Our question is at what biaxial strain in the (0001) plane the density of Ga2PN (P3m1) reaches 5.081 g/cm³, allowing a tolerance of 0.020 g/cm³. To answer it, we run calculations with PBEsol in VASP. Only -3.6, -2.4, -1.2 and 0 % are available as settings for the runs, and any answer must be chosen from among them.

At 0 %, the starting point of the search, the result is 4.935 g/cm³. Since the result so far is too low and since stretching a crystal usually lowers its density, the sensible next step is -1.2 %. Running it gives 5.027 g/cm³. The last two runs define a straight line that crosses the target at around -1.9 %. At -2.4 %, the closest setting to that, the result is 5.122 g/cm³. The search stops at this point because the target 5.081 g/cm³ falls between the results of the neighbouring settings -2.4 % and -1.2 %, and both lie outside the tolerance. The closer one is -2.4 %, giving 5.122 g/cm³. Interpolating along a straight line between the two results places the target at about -1.9 %.